# A target formation energy among crystals of space group P3m1 that contain nitrogen

Which of 9 crystals of space group P3m1 that contain nitrogen has a formation energy of 0.37 eV/atom, within 0.06 eV/atom? To find out, we calculate the formation energy with MACE-MPA-0 in MACE 0.3.16, one candidate at a time.

For each candidate, the volume per atom is known from previous calculations. These values are collected here.

```
candidate    volume per atom (Å³)
HgSiSbN                     21.92
ZrHfNbN3                    11.64
Ga3InN4                     12.67
AlGa2BAs2N2                 14.90
AlInSb2N4                   16.54
HfTiN2                      10.67
MgZrN2                      13.08
AlIn3PN3                    16.65
ZrHf2VN4                    11.11
```

To choose among the candidates, we relied on a trend seen in earlier results for crystals of space group P3m1 that contain nitrogen: a larger volume per atom mostly goes with a higher formation energy.

1. We start with AlGa2BAs2N2. Its formation energy is -0.25 eV/atom.
2. We need to bring the value up, so the next crystal should have a larger volume per atom. We pick AlIn3PN3 (16.65 Å³) and get -0.19 eV/atom.
3. That lies below the target, so we move to HgSiSbN, which has a larger volume per atom of 21.92 Å³. The calculation gives 0.34 eV/atom.

This crystal fulfils the target of 0.37 eV/atom. It is the one we were looking for, found after three runs.